Matching a target band gap within a set of crystals of space group P-62m

Among 9 crystals of space group P-62m, one with a band gap of 0.380 eV, within 0.030 eV, is to be found. Candidates are calculated one at a time with LDA in Quantum ESPRESSO 7.5. Values of volume per atom from earlier calculations are given for each candidate in the table below.

```
candidate	volume per atom (Å³)
Zr6TiTe2	20.83
Mg4AsCl5	23.84
SrP	26.60
Zr12MnCoTe4	20.07
TaN	10.92
Cs5SeCl3	53.60
Rb5SeCl3	46.44
K5SeCl3	40.33
Zr3Al3Cu2Rh	16.02
```

Previous results for crystals of space group P-62m indicate that a larger volume per atom mostly comes with a larger band gap. Candidates were chosen with this in mind.

1. The first candidate is Cs5SeCl3, with a band gap of 0.798 eV.
2. Too high. Next comes K5SeCl3, whose volume per atom is smaller (40.33 Å³). Result: 0.600 eV.
3. A straight line through the last two results puts the target at a volume per atom of about 25.59 Å³. Of those left, SrP comes nearest (26.60 Å³) and gives 0.388 eV.

The target of 0.380 eV is met by this crystal. The search is complete after three runs.